We look for the biaxial strain in the (100) plane at which the volume per atom of SiGe (Pmma) reaches 21.30 Å³, within 0.08 Å³, and answer this with PBE calculations in GPAW. We restrict the search to -2.4, -1.2, 0, +1.2 and +2.4 %, since the setup allows runs at these settings only.

The first result is 21.68 Å³, at -1.2 %. The last run leaves the value too high. It is known that stretching a crystal usually gives it more volume. Accordingly, the next run takes -2.4 %, giving 21.29 Å³. That meets the tolerance, and the search for 21.30 Å³ ends here.